Screening crystals that contain bromine for a target density

Among 11 crystals that contain bromine, I'm looking for one whose density comes to 3.91 g/cm³, within 0.07 g/cm³. Method: r2SCAN in the unnamed code, one candidate per run.

Each candidate's mean atomic mass is already available. The list:

\begin{tabular}{lrr}
\hline
candidate & structure & mean atomic mass (u) \\
\hline
RbBr & rock salt & 82.69 \\
FeBr3 & ReO3 type & 73.89 \\
RbAgBr2 & P4/mmm & 88.29 \\
KBr & P6\_3/mmc & 59.50 \\
CsBr & CsCl type & 106.41 \\
RbBr & CsCl type & 82.69 \\
NbBr3 & P4/mmm & 83.15 \\
RbSrBr3 & cubic perovskite & 82.56 \\
HBr & I4/mmm & 40.46 \\
BaNaBr3 & cubic perovskite & 80.01 \\
TlCdBr3 & cubic perovskite & 111.30 \\
\hline
\end{tabular}

Among crystals that contain bromine, a higher mean atomic mass has mostly gone with a higher density in earlier results, so the search uses that as a guide.

I started with TlCdBr3, which gives a density of 5.67 g/cm³. Too high. Going to a lower mean atomic mass, I picked FeBr3 (73.89 u), which gives 3.71 g/cm³. The last two results, joined by a straight line, point to a mean atomic mass of about 77.71 u. Among the candidates left, BaNaBr3 is nearest, with 80.01 u, and gives 2.71 g/cm³. Against the rule of thumb, BaNaBr3 moved away from the target. Mean atomic mass is a guide, not the whole story. Since the value is too low, we pick a candidate with a higher mean atomic mass. That is RbAgBr2, at 88.29 u, which yields 4.52 g/cm³. A straight line through the last two results puts the target at a mean atomic mass of about 85.50 u. Among the remaining candidates, NbBr3 comes nearest, at 83.15 u. It gives 3.88 g/cm³. That is the one. Finished after five runs.